Among 8 crystals that contain chlorine, one with an effective electron mass of 0.315 mₑ, within 0.010 mₑ, is sought. Calculations use PBE in the unnamed plane-wave code, one candidate per run.

For each candidate, band gap is already available from earlier calculations:

```
candidate              band gap (eV)
SrCaNCl (R3m)                    2.1
Na4MgTe2BrCl (I4mm)              0.6
NaLi3H8Cl4O4 (C2/m)              5.2
GaAgAsCl (I2_12_12_1)            0.4
CsLiAuCl3 (Ama2)                 2.5
Rb4BrClF2 (P4/m)                 3.7
K2In2IBr2Cl (P4mm)               2.3
SrHgPCl (Pmm2)                   0.5
```

For crystals that contain chlorine, earlier results show that those with a larger band gap mostly have a larger effective electron mass. The next candidate is chosen on this basis. The search starts with K2In2IBr2Cl, which gives 0.617 mₑ. Since the value exceeds the target, Na4MgTe2BrCl is chosen next for its smaller band gap of 0.6 eV. Result: 0.316 mₑ. This crystal satisfies the requirement, so no further candidates are checked. Total: two runs.